The task is to find the share of Ti replaced by La at which TiO2 (rutile) has a lattice parameter c of 2.95 Å. A result within 0.02 Å counts. We use r2SCAN in the unnamed code. Keep in mind that we cannot pick any setting we like. Runs exist for 0, 6.25, 12.5 and 25 % and nothing else.

First try: 12.5 %. This gives 3.06 Å. The value is above the target. With a single point we cannot yet see the direction. We try 6.25 %. The result is 3.02 Å. That step helped, but not enough. We take the next one in the same direction, to 0 %. It returns 2.95 Å. That is within the tolerance, so the search ends.